The target is a volume per atom of 15.56 Å³ for Pt8Si7Ge (Pm), within 0.01 Å³. The corresponding strain along [001] under uniaxial stress is located by a sequence of SevenNet-l3i5 calculations in SevenNet 0.13.0. Calculations can be carried out only at -3, -2, -1 and 0 %.

The initial run is made at 0 % and yields 15.63 Å³. The current value is too high. It is known that stretching a crystal usually gives it more volume. The search therefore moves to −2 %, which yields 15.56 Å³. This value meets the target of 15.56 Å³ within the tolerance, and no further run is needed.